Searching crystals that contain arsenic for a given formation energy

This brief searches 12 crystals that contain arsenic for one whose formation energy is -0.309 eV/atom, to within 0.010 eV/atom. Each candidate is calculated in turn with PW91, using GPAW. Already available for all candidates is the mean atomic mass, shown in the table.

| candidate | mean atomic mass (u) |
|---|---|
| GaIn3SbAs3 (Amm2) | 95 |
| AlAs (zinc blende) | 51 |
| Mg6AsP3 (R-3m) | 31 |
| AlIn3As4 (P-43m) | 84 |
| GaIn3BiAs3 (Amm2) | 106 |
| Al3InAs3P (Amm2) | 56 |
| Mg6As3P (R-3m) | 40 |
| Al2SbAs (Pmn2_1) | 63 |
| Al3InAs4 (P-43m) | 62 |
| GaInAsP (P3m1) | 73 |
| In3As2P (I-4m2) | 88 |
| Al2In2As3P (Amm2) | 67 |

The choice here is guided by earlier results for crystals that contain arsenic: a higher mean atomic mass mostly comes with a higher formation energy.

Calculating Mg6As3P first gives a formation energy of -0.510 eV/atom. To bring the value up, the search moves to a higher mean atomic mass. With 73 u, GaInAsP is chosen, and it gives -0.300 eV/atom. This crystal is the one that was looked for, and the search ends here.